The band gap of AlInAsP (Pmm2) is to reach 1.10 eV, within 0.01 eV, by choice of the strain along [100] under uniaxial stress. Runs use PBEsol in GPAW. The available settings are limited to -2, -1, 0, +1 and +2 %.

First run at 0 %: 1.04 eV. This is too low, and one run does not show which way to go. A second run at -2 % gives 0.90 eV. A linear estimate through the last two results gives about +0.9 %. Nearest available is +1 %: 1.08 eV. The step moved toward the target but fell short. At +2 % the result is 1.10 eV. The result is within the tolerance, and the search stops.